### Finding the biaxial strain in the (001) plane at which SiC3 (P-4m2) reaches a target in-plane stress

For SiC3 (P-4m2), we look for the biaxial strain in the (001) plane that brings the in-plane stress to 5.03 GPa, allowing a deviation of 1.00 GPa, and we do so by running GFN1-xTB calculations in tblite 0.8.0. The only settings at which we can run the calculation are -2, -1, +1 and +2 %.

Our first run is made at -1 % and returns -5.59 GPa. So far the result is too low. Physics tells us that more stretching needs more tensile stress, and following that hint we move to +2 %, where the value comes out at 10.02 GPa.

If we draw a straight line through the last two results, it meets the target at roughly +1.0 %. We therefore run at +1 %, the closest setting available, and obtain 5.19 GPa. Since this is within the tolerance of the target, the search ends at this point.

To summarise the procedure, the table lists every run described so far, in the sequence in which it was performed.

| strain (%) | in-plane stress (GPa) |
|---|---|
| -1 | -5.59 |
| 2 | 10.02 |
| 1 | 5.19 |